A crystal with an effective electron mass of 0.30 mₑ within 0.03 mₑ is sought among 10 crystals of space group C2/m. The calculations, performed one candidate at a time, employ optB88-vdW in VASP. All calculations were performed on structures previously relaxed at the PBEsol level. The band gap of each candidate, known from earlier calculations, is listed below.

```
candidate  band gap (eV)
Lu2Sn2O7           2.614
SiGe3O8            2.198
ScInN2             1.502
Al2O3              4.696
Lu2C2O7            4.177
Sr2ZrHfO6          3.882
Lu2Pb2O7           1.135
ScGaO3             4.085
LuAl2GaO6          3.802
Hf3SiO8            2.795
```

The choice of the next candidate is informed by earlier results for crystals of space group C2/m, in which the effective electron mass tends to be larger where the band gap is larger.

We begin with Sr2ZrHfO6, for which the effective electron mass comes out as 0.63 mₑ.

The value lies above the target. The next candidate, Lu2Sn2O7, has a smaller band gap of 2.614 eV and gives 0.39 mₑ.

A linear estimate places the target at a band gap of about 2.138 eV. Among the candidates still available, SiGe3O8 (2.198 eV) lies nearest and returns 0.29 mₑ.

Its result meets the target of 0.30 mₑ, so this is the crystal that was looked for.